At which biaxial strain in the (100) plane does the density of MgZn3O4 (Cm) come to 4.700 g/cm³, within 0.010 g/cm³? I answered this with calculations using MACE-MPA-0 in MACE 0.3.16. Only -2.4, -1.2, 0, +1.2 and +2.4 % can be used as settings.

I started at -2.4 %, which gives 4.913 g/cm³. I found the value to be too high. As stretching a crystal usually lowers its density, the next setting to try was 0 %, and it gave 4.785 g/cm³. Drawing a straight line through the two most recent results puts the target at roughly +1.6 %. The nearest setting I can use is +1.2 %. It gives 4.728 g/cm³. That moved the result toward the target without reaching it, so the next run was further along, at +2.4 %. It yields 4.678 g/cm³. Between the neighbouring settings +1.2 % and +2.4 % the result crosses the target of 4.700 g/cm³, but neither run falls within the tolerance. Of the two, +2.4 % is closer, at 4.678 g/cm³. Interpolating linearly, I estimate that the target would be reached at about +1.9 %.